We look for the biaxial strain in the (001) plane at which the minimum direct gap of BaClF (P4/nmm) reaches 5.46 eV, within 0.01 eV, and answer this with PBE calculations in CP2K. These calculations start from structures that we relax beforehand with PBEsol. We restrict the search to 0, +0.75, +1.5 and +2.25 %, since the setup allows runs at these settings only.

Our first run uses 0 % and returns 5.38 eV. Because the first run starts at the end of the available range and falls short of the target, the search continues only on the remaining side. Setting +0.75 % follows and yields 5.42 eV. The last two runs define a straight line that meets the target at roughly +1.50 %. We take +1.5 %, the nearest available setting, and obtain 5.46 eV. This lies within the tolerance, and the search closes after three runs.